The task is to find which of 9 films that contain indium has an ionisation energy of 4.6 eV, within 0.1 eV. We calculate the ionisation energy for one candidate at a time with PBEsol+D3(BJ) in SIESTA 5.4.2. All structures used here were first relaxed with r2SCAN.

Earlier calculations give the band gap for each of the candidates, as listed below.

```
candidate,crystal structure,film,band gap (eV)
Ga2InSb3(100),I-4m2,8.9 Å,0.57
GaInS3(11-20),R3c,12.7 Å,1.42
In5Sb2P3(100),Imm2,6.5 Å,0.55
In5Sb2AsP2(11-20),R3m,8.7 Å,0.97
AlIn2P2N(11-20),P3m1,5.8 Å,0.63
AlIn2Sb3(100),I-4m2,6.8 Å,0.16
InCdSbS(11-20),R3m,8.8 Å,1.30
Al2GaInSb2P2(010),Cm,10.4 Å,0.79
Al2InSb3(100),Imm2,4.4 Å,1.45
```

The choice is guided by what earlier results show for films that contain indium: where the band gap is larger, the ionisation energy is mostly higher as well.

Our first candidate, GaInS3(11-20), gives an ionisation energy of 6.4 eV. To bring the result down, we choose AlIn2Sb3(100), whose band gap of 0.16 eV is smaller. Its result is 4.6 eV. Its value is close enough to 4.6 eV, which makes it the crystal we wanted. The search took two runs.